**The biaxial strain in the (0001) plane at which LiPt2Sn (P6_3/mmc) attains a given volume per atom**

To determine the biaxial strain in the (0001) plane at which LiPt2Sn (P6_3/mmc) attains a volume per atom of 18.245 Å³, within 0.020 Å³, a series of PBE calculations was carried out in CP2K 2026.2. Only the settings -0.75, 0, +0.75 and +1.5 % can be examined, as the runs are restricted to these values.

Starting at 0 %, the calculation gives 18.350 Å³. It is known that stretching a crystal usually gives it more volume. As the result so far was too high, the search continued with -0.75 %, yielding 18.243 Å³. This lies within the tolerance, and the search ended there. An interpolation between the calculated points places an exact value of 18.245 Å³ near -0.736 %.